Candidates for a given formation energy among crystals of space group Imma

The question addressed is which of 11 crystals of space group Imma has a formation energy of −2.10 eV/atom, within 0.07 eV/atom. The formation energy is calculated one candidate at a time with PBEsol in Quantum ESPRESSO 7.5.

The mean nearest-neighbour distance of each candidate, as known from earlier calculations, is listed in the following table.

```
candidate,mean nearest-neighbour distance (Å)
K2Mg2SbP,2.948
WMoO6,1.815
Pb2SeS,2.980
BaLiCuO2,1.976
ZrVMn,2.622
MnCdGeO4,1.978
WMoN,2.102
ScAlN2,2.109
BaPbO3,2.271
MgTiPtO4,1.990
MgZnGeO4,1.872
```

In choosing candidates, use is made of earlier results for crystals of space group Imma, in which a higher formation energy was mostly found where the mean nearest-neighbour distance was larger.

A first calculation was made for MgZnGeO4, giving −1.97 eV/atom. That is too high, so the next candidate should have a smaller mean nearest-neighbour distance: WMoO6, with a mean nearest-neighbour distance of 1.815 Å. It gives −2.08 eV/atom. The result matches the target, −2.10 eV/atom, and this crystal is accepted. The search is completed after two runs.